### Determination of the strain along [1-100] under uniaxial stress at which Rb3Sb (P6_3/mmc) attains a target volume per atom

It was to be determined at which strain along [1-100] under uniaxial stress the volume per atom of Rb3Sb (P6_3/mmc) comes to 46.70 Å³ within 0.05 Å³. Calculations were performed with VASP at the PBEsol level. Calculations can be performed only at the following settings: -4.5, -3, -1.5 and 0 %.

At -3 %, a value of 47.03 Å³ was obtained in the first run. So far the result is too high. It is known that stretching a crystal usually gives it more volume. Accordingly, -4.5 % is chosen as the next setting, and 46.72 Å³ is obtained. The target of 46.70 Å³ is thus met within the tolerance, and the search is ended after two runs.